Target: an ionisation energy of 4.99 eV, within 0.10 eV, among 12 films that contain aluminium. Candidates are computed in turn with PBE in CP2K. The geometries used here were relaxed with PBEsol beforehand. The band gap of every candidate is known from earlier calculations and listed below.

```
candidate         crystal structure    film  band gap (eV)
Al3Ga2Sb5(100)                   C2   9.7 Å          0.531
Al2BAs3(11-20)                 P3m1   3.8 Å          1.511
Al2O3(100)                     C2/m  17.2 Å          4.383
Al4GaAs5(100)                   I-4  13.5 Å          0.584
AlGa2In2As5(100)               Imm2   8.2 Å          0.961
Al2Ga3Sb4P(100)                Imm2   4.2 Å          0.572
AlInAsP(11-20)                  R3m   6.1 Å          0.540
Al2GaSb3(11-20)                P3m1   4.4 Å          1.317
Al2InAsP2(100)                 Imm2   4.0 Å          2.043
VAlC2(11-20)                    R3m   6.5 Å          0.585
AlGaO3(11-20)                   R3c   9.8 Å          2.269
GaAlN2(11-20)                   R3m   6.3 Å          2.081
```

Among films that contain aluminium, those whose band gap is larger have mostly shown a higher ionisation energy in earlier results. The search uses this as a guide.

Al2O3(100) comes first. Its ionisation energy is 7.04 eV.

This is too high. The next candidate should have a smaller band gap. Al2BAs3(11-20), at 1.511 eV, gives 5.50 eV.

A straight line through the last two results puts the target at a band gap of about 0.560 eV. Of those left, Al2Ga3Sb4P(100) comes nearest (0.572 eV) and gives 4.76 eV.

A straight line through the two latest results reaches the target at a band gap of about 0.864 eV. Next is AlGa2In2As5(100), the closest left at 0.961 eV, giving 4.78 eV.

The result is too low. Next comes Al2GaSb3(11-20), whose band gap is larger (1.317 eV). It gives 5.04 eV.

That matches the target of 4.99 eV, so this is the crystal sought, found after five runs.